Among 10 crystals that contain zinc, we search for an effective hole mass of 0.581 mₑ, with a tolerance of 0.010 mₑ. The effective hole mass is calculated for one candidate after another, with mBJ in VASP 6.6.1. The structures used here come from an earlier relaxation with PBEsol. We already have the band gap for each candidate from earlier calculations. Here they are.

| candidate | structure | band gap (eV) |
|---|---|---|
| ZnCd2Se3 | I-4m2 | 2.117 |
| ZnS | wurtzite | 3.894 |
| ZnS | R3m | 3.836 |
| Zn2Cd3Se2S3 | R3m | 2.633 |
| HfZnSi2O7 | C2 | 6.317 |
| MgZnTe2 | P-4m2 | 2.686 |
| ZnTe | R3m | 2.573 |
| ZnCd3Te2Se2 | Pm | 1.656 |
| MgZn2SeS2 | P3m1 | 3.286 |
| ZnSe | R3m | 2.894 |

The choice was guided by earlier results for crystals that contain zinc. In that group, those with a larger band gap mostly have a larger effective hole mass.

We start with MgZn2SeS2. The result is 0.522 mₑ.

Since the result is too low, we look for a larger band gap. ZnS (R3m) has 3.836 eV. Its result is 0.585 mₑ.

That matches the target of 0.581 mₑ within the tolerance. The search ends with this crystal.